At what pressure does the volume per atom of Zr3PbO4F6 (Fm-3m) come to 11.47 Å³? A result within 0.04 Å³ is accepted, and each run is made with r2SCAN in the unnamed plane-wave code. The settings at which a calculation may be performed are restricted to 0, 4, 8, 12 and 16 GPa.

A first run is made at 0 GPa, and a value of 11.71 Å³ is obtained. It is known that pressure lowers the volume per atom. With the current value too high, the setting is therefore moved to 4 GPa, and 11.46 Å³ is obtained. This value is accepted, as it lies within the tolerance of the target.